# Locating the share of Ti replaced by Zr at which HfTi3O8 (C2/m) attains a given mean nearest-neighbour distance

The aim here is to find the share of Ti replaced by Zr for which HfTi3O8 (C2/m) has a mean nearest-neighbour distance of 2.08 Å, within 0.01 Å, using PBEsol calculations in Quantum ESPRESSO 7.5. Runs are limited to 0, 33.3, 66.7 and 100 %, and no intermediate settings are available.

At 33.3 %, the starting point, the result is 1.97 Å. As the result is too low and the direction of change is not yet known, a second calculation follows at 66.7 %. It yields 2.01 Å.

Moving further in the same direction, to 100 %, is the next step, since the last one was right but insufficient. It gives 2.09 Å. With this, the target of 2.08 Å is met within the tolerance, and the search stops here. Between the runs, the value 2.08 Å itself would correspond to roughly 95.8 %.